Problem: which of the 10 films with (11-20) faces has an ionisation energy of 5.328 eV, to within 0.100 eV? The ionisation energy is calculated with WC in SIESTA 5.4.2, one candidate at a time. From earlier calculations, the band gaps of the candidates are as follows.

```
candidate        crystal structure                   film  band gap (eV)
Sn2SbCl(11-20)                R-3m                  4.5 Å          0.203
CsBiHF5(11-20)                   –  8 Å, H at the surface          3.236
In2SbAs(11-20)                 R3m                  4.4 Å          1.351
SnPbSeS(11-20)                 R3m                  8.4 Å          0.988
LuScBiSb(11-20)                R3m                  4.3 Å          0.389
ZnSnTeC(11-20)                 R3m                  7.6 Å          0.553
LuF3(11-20)                  P-3m1                  5.8 Å          6.459
AlInAs2(11-20)                 R3m                  4.2 Å          1.740
BaAgAs(11-20)             P6_3/mmc                  4.6 Å          0.987
GaInAsP(11-20)                 R3m                  8.1 Å          1.213
```

Among films with (11-20) faces, a larger band gap has mostly gone with a higher ionisation energy in earlier results, and we use this to choose.

The first candidate is GaInAsP(11-20). Its ionisation energy comes out at 5.030 eV. Below target, so the next candidate has a larger band gap. This is In2SbAs(11-20), at 1.351 eV, giving 4.911 eV. Against expectation, In2SbAs(11-20) moved away from the target. The band gap is therefore not decisive on its own. The search continues. Since the value falls short of the target, we choose a larger band gap: CsBiHF5(11-20) (3.236 eV), which gives 8.013 eV. Linearly, the target corresponds to a band gap of about 1.604 eV. Among the remaining crystals, AlInAs2(11-20), with 1.740 eV, is nearest. It gives 5.304 eV. That matches the target within the tolerance, and the search is complete after four runs.